A chosen electron affinity sought among films with (110) faces that contain nitrogen

A crystal with an electron affinity of 4.222 eV, within 0.080 eV, was sought among 12 films with (110) faces that contain nitrogen. The electron affinity was calculated for one candidate after another with PBEsol in Quantum ESPRESSO 7.5. For each candidate the band gap was known beforehand from earlier calculations, as shown in the following table.

| candidate | crystal structure | film | band gap (eV) |
|---|---|---|---|
| Ga2AsN(110) | C2/m | 3.4 Å | 0.374 |
| In2AsN(110) | – | 9 Å, N at the surface | 0.153 |
| InN(110) | zinc blende | 5.3 Å | 0.621 |
| Sc3Ga2N5(110) | I4/mmm | 8.8 Å | 0.743 |
| Sc2InN3(110) | I4/mmm | 9.1 Å | 1.176 |
| YAl2N3(110) | Cmc2_1 | 10.0 Å | 2.059 |
| Sc2Ga3N5(110) | – | 8 Å, Sc at the surface | 0.630 |
| Sc2GaInN4(110) | P4/mmm | 4.5 Å | 0.249 |
| YSc4N5(110) | I4/m | 15.3 Å | 0.242 |
| Al5P3N2(110) | – | 10 Å, N at the surface | 0.236 |
| CaGeN2(110) | I-42d | 7.7 Å | 2.017 |
| LiZnN(110) | half-Heusler | 5.2 Å | 0.722 |

The candidates were chosen with the help of earlier results for films with (110) faces that contain nitrogen, in which a larger band gap mostly goes together with a smaller electron affinity. A value of 1.735 eV was obtained for YAl2N3(110), the first candidate. Too low, so the search moved to a smaller band gap, choosing Ga2AsN(110) at 0.374 eV. It gave 4.243 eV. This agrees with the target of 4.222 eV within the tolerance, and the search was concluded with this crystal. In total, two runs were made.